### Finding a match in effective electron mass among crystals that contain zinc

The question is which of 15 crystals that contain zinc has an effective electron mass of 0.151 mₑ, within 0.010 mₑ. I calculated the effective electron mass with optB88-vdW in SIESTA, one candidate at a time. These are the band gap values from earlier calculations, one per candidate:

```
candidate   structure  band gap (eV)
ZnCd3S4            Cm          1.239
Zn4CdSe2S3        R3m          1.306
SrZnSO           Cmcm          2.248
Zn2InPN4          I-4          1.445
ZnSiN2         Pna2_1          3.580
MgZn5O6            R3          1.343
ZnBeTeSe         P3m1          1.505
Zn2GaPN4          I-4          2.476
Zn2CdSe2S       I-4m2          1.092
ZnBeS2           P3m1          3.218
Zn4TeSe3          R3m          0.439
ZnCd2Cl6         C2/m          3.601
Mg2Zn3O5         Imm2          1.600
Mg2Zn2SeS3       Amm2          2.158
ZnSe              R3m          1.323
```

What helps here is that, in earlier results for crystals that contain zinc, a larger band gap has mostly come with a larger effective electron mass. So the band gap can guide which one to check.

The first calculation is for SrZnSO. It gives 0.246 mₑ. Too high. Moving to a smaller band gap, the next candidate is Mg2Zn3O5 (1.600 eV), which gives 0.246 mₑ. That's too high, so next is a crystal with a smaller band gap: ZnCd3S4, at 1.239 eV. It gives 0.129 mₑ. From the last two results, a linear estimate gives a band gap of about 1.307 eV. Of the remaining crystals, Zn4CdSe2S3 is nearest with 1.306 eV. Its result is 0.125 mₑ. Zn4CdSe2S3 went in the opposite direction to what the band gap suggested, so the band gap is only a rough guide. Since the result is below the target, I picked a crystal with a larger band gap, ZnBeTeSe with 1.505 eV, and got 0.145 mₑ. It's within the tolerance, so this is the one. Total: five runs.